**Finding a crystal with the required density among crystals of space group Pm that contain nitrogen**

The density is to be 4.84 g/cm³, within 0.20 g/cm³, for one of 12 crystals of space group Pm that contain nitrogen. Candidates are calculated singly with PET-OMat-S, using UPET 0.3.1. Each candidate's mean atomic mass is already available and is listed here.

```
candidate    mean atomic mass (u)
AlGaBN3                     24.92
ZrHfCN                      73.93
Al7GaN8                     23.17
Ta2Nb2V2C5N                 60.30
Hf2Nb2CN3                   74.60
Zr3Hf3C2N2                  86.12
Si3Ge2SnN8                  32.88
HfSi3Ge2N8                  37.15
Si3Sn3N8                    39.46
HfSiGe3SnN8                 46.80
Ta3Nb3C2N4                  75.13
AlIn3N4                     53.43
```

Among crystals of space group Pm that contain nitrogen, a higher mean atomic mass has mostly gone with a higher density in earlier results, and we use this to choose.

1. Starting with Ta3Nb3C2N4, the calculated density is 10.53 g/cm³.
2. Above target, so the next candidate has a lower mean atomic mass. This is Si3Ge2SnN8, at 32.88 u, giving 4.49 g/cm³.
3. A linear estimate from the last two results gives a mean atomic mass of roughly 35.33 u. The closest remaining candidate is HfSi3Ge2N8, at 37.15 u, which gives 4.99 g/cm³.

That matches the target within the tolerance, and the search is complete after three runs.